### AlGa3Sb2As2 (Pmm2): biaxial strain in the (100) plane required for a given density

Objective: a density of 4.73 g/cm³ ± 0.01 g/cm³ for AlGa3Sb2As2 (Pmm2), reached by adjusting the biaxial strain in the (100) plane. Method: PET-OMat-S, run in UPET 0.3.1. The search is confined to 0, +1, +2 and +3 %, since runs are possible at these settings only.

At 0 %, the first calculation yields 4.87 g/cm³. Status: the value is too high. It is known that stretching a crystal usually lowers its density. Setting +1 % lies on the side this indicates, and its result is 4.80 g/cm³.

The last two runs, joined by a straight line, point to roughly +2.0 %. Run at +2 %: 4.73 g/cm³. That meets the target of 4.73 g/cm³ within the set tolerance, so no further runs are needed.